I look for an electronic permittivity of 8.7, within 0.1, among 13 crystals that contain lead. Each candidate is calculated separately with LDA in VASP.

Known band gaps of the candidates, from earlier calculations:

```
candidate           band gap (eV)
PbZrO3 (P4mm)                2.08
SnPbO3 (P4mm)                1.44
HfTiPb2O6 (I4/m)             2.03
Ca2ZrPbO6 (P4/mmm)           2.29
ScTaPb2O6 (P4/mmm)           1.87
SrZr2PbO6 (Fm-3m)            2.98
ZrTiPb2O6 (I4mm)             2.08
Ba2ZrPbO6 (Fm-3m)            2.60
BaHf2PbO6 (I4mm)             3.42
Ba2ZrPbO6 (P4/mmm)           1.69
BaZr2PbO6 (Pmm2)             3.33
SnPbBi2O6 (R3)               2.04
PbTiO3 (I4/mcm)              1.38
```

Earlier results for crystals that contain lead show that those with a larger band gap mostly have a lower electronic permittivity. I use this to choose candidates.

I begin with SnPbO3 and get an electronic permittivity of 5.8.

Too low a result was obtained, and the next candidate, PbTiO3, was picked for its smaller band gap of 1.38 eV. Its result is 8.7.

That matches 8.7, so the search ends here.